The pressure is varied until the volume per atom of Ta2Co3Mo3 (Amm2), calculated with PET-OMat-S in UPET, lies within 0.03 Å³ of 14.20 Å³. The choice is limited to 0, 2.5, 5, 7.5 and 10 GPa, since runs are possible only there.

The first result, at 0 GPa, is 14.53 Å³. The value so far is too high. Since pressure lowers the volume per atom, the next setting is 5 GPa, which gives 14.21 Å³. The search therefore ends, since the result is within the tolerance.